### Adjustment of the minimum direct gap of LiTaO3 (R3c) by variation of the biaxial strain in the (0001) plane

It is to be determined at which biaxial strain in the (0001) plane a minimum direct gap of 3.66 eV ± 0.01 eV is obtained for LiTaO3 (R3c). LDA calculations are run in Quantum ESPRESSO 7.5 for this. Prior to these calculations, the structures were relaxed with PBEsol. The runs are restricted to 0, +0.75, +1.5 and +2.25 %.

The search is started at 0 %, where 3.71 eV results. Too high a value was returned by the first run, made at an extreme setting. This left settings on a single side, of which +0.75 % was taken next. It gave 3.69 eV. Since the last step was in the right direction but too small, +2.25 % is calculated next, yielding 3.63 eV. About +1.50 % is obtained as a linear estimate from the last two runs. +1.5 % is the nearest setting available, and 3.66 eV is found there. Since the tolerance is satisfied, the search stops at this point, after four runs.

All runs described above are listed in the table below, in the order in which they were carried out.

```
strain (%),minimum direct gap (eV)
0,3.71
0.75,3.69
2.25,3.63
1.5,3.66
```